The question here is the biaxial strain in the (001) plane at which the density of GeO2 (C2/c) comes to 3.401 g/cm³, within 0.010 g/cm³. It is answered by calculations with PET-OMat-S in UPET. Calculations can be done at -0.8, 0, +0.8 and +1.6 % and at no other setting.

A first calculation at 0 % yields 3.485 g/cm³.
It is known that stretching a crystal usually lowers its density. With the current value too high, the search continues at +1.6 %, which yields 3.381 g/cm³.
The results at 0 % and +1.6 % enclose the target. The next run is therefore at +0.8 %, between them, and yields 3.431 g/cm³.
The results for the adjacent settings +0.8 % and +1.6 % enclose 3.401 g/cm³, yet each lies outside the tolerance. The closest result belongs to +1.6 % and amounts to 3.381 g/cm³. Joining the two results by a straight line gives an estimate of about +1.28 % for the target.